We want the volume per atom of NiO (R-3m) to be 9.32 Å³, within 0.02 Å³, and vary the biaxial strain in the (0001) plane to get there. The calculations use PBE in VASP 6.6.1. Only the following settings can be run: -1.5, 0, +1.5 and +3 %.

We start at 0 % and obtain 9.20 Å³. Current value: too low. Because stretching a crystal usually gives it more volume, the search moves toward +3 %. Result: 9.44 Å³. A straight line through the last two runs reaches the target at about +1.5 %. The nearest available setting is +1.5 %, which gives 9.32 Å³. That is close enough to the target 9.32 Å³, and the search ends after three runs.